For V3Sn (Pm-3n), the share of V replaced by Mo is varied until the distance to the site's neighbours equals 2.8460 Å within 0.0008 Å. Each run uses PET-OMAD-S in UPET. The available settings are restricted to 0, 4.17, 8.33 and 16.67 %.

Run 1 is made at 16.67 %. Result: 2.8618 Å. The first run used the outermost setting and gave a value that is too high. Only settings on one side remain, so the next run uses 4.17 %. It gives 2.8583 Å. Still short of the target, so the setting is pushed further to 0 %. Result: 2.8459 Å. This is within the tolerance of the target, and the search stops after three runs. Interpolation between the runs places an exact value of 2.8460 Å at about 0.03 %.